# Finding the biaxial strain in the (001) plane that gives LaCuSO (P4/nmm) a target volume per atom

We run CP2K 2026.2 with PBEsol at several values of the biaxial strain in the (001) plane until the volume per atom of LaCuSO (P4/nmm) lies within 0.03 Å³ of 16.19 Å³. Runs are possible only at -2, -1, 0, +1 and +2 %, and the search therefore stays within this set.

Starting at 0 %, we find 16.50 Å³. The current value is too high. Since stretching a crystal usually gives it more volume, the search moves to -1 %, which gives 16.35 Å³. Drawing a straight line through the last two results, we expect the target at about -2.1 %. The run at -2 %, the nearest setting, yields 16.20 Å³. This is close enough to the target of 16.19 Å³, and the protocol ends after three runs.

The table that follows gives the complete list of runs, ordered as we perform them.

```
strain (%)  volume per atom (Å³)
0                          16.50
-1                         16.35
-2                         16.20
```